# Adjusting pressure to reach a target lattice parameter a in Pt2Si (I4/mmm)

For Pt2Si (I4/mmm), the pressure is varied until the lattice parameter a comes to 3.902 Å within 0.002 Å, with each run calculated by r2SCAN in VASP. The available settings are 0, 2.5, 5 and 10 GPa, and runs at settings in between are not possible.

At 0 GPa, the first result is 3.945 Å. Our value at this stage is too high, and pressure usually shortens the lattice parameters. The next setting is therefore 2.5 GPa, with a result of 3.934 Å. A straight line through the last two runs reaches the target at about 9.8 GPa. The nearest available setting is 10 GPa, which gives 3.902 Å. Being within the tolerance, this result concludes the search.